Screening crystals that contain tin by density of states near the Fermi level

Search over 9 crystals that contain tin for a density of states near the Fermi level of 0.360 states/eV per atom, within 0.020 states/eV per atom. One vdW-DF-C09 calculation per candidate, run in SIESTA 5.4.2. All geometries come from a prior relaxation with r2SCAN.

Each candidate's mean atomic mass is known in advance, as follows:

```
candidate    structure  mean atomic mass (u)
Si4GeSn3          Cmm2                 67.64
Ni2Cu3AgSn2       Pmm2                 81.66
NiIrSn4         P4/mmm                120.96
Si2GeSnC2           Cm                 45.26
Ag3Sn             Pmmn                110.58
ScPt2Sn        Heusler                138.46
Si4Ge4SnC         Imm2                 53.36
AuSn4             Ccce                134.36
Sn4C3O            R-3m                 65.86
```

Earlier results for crystals that contain tin show that those with a higher mean atomic mass mostly have a higher density of states near the Fermi level. This guides the choice of the next candidate.

1. The search starts at ScPt2Sn, which gives a density of states near the Fermi level of 0.509 states/eV per atom.
2. The result is too high. Moving to a lower mean atomic mass, Ag3Sn at 110.58 u gives 0.283 states/eV per atom.
3. A linear estimate puts the target at a mean atomic mass of about 120.08 u. NiIrSn4 comes nearest with 120.96 u and yields 0.346 states/eV per atom.

This crystal meets the target within the tolerance. The search stops here.